At what share of Al replaced by In does Al (fcc) reach a mean nearest-neighbour distance of 2.994 Å, to within 0.030 Å? I run PBE calculations in VASP to answer that. Keep in mind that the setup allows 0, 25, 50, 75 and 100 % and nothing else.

The first run, at 75 %, gives 3.285 Å. The value lies above the target. To find the direction, I add a run at 50 %, which gives 3.076 Å. The step helps but falls short, so 25 % is next. It gives 3.007 Å. This lies within the tolerance, so I stop the search.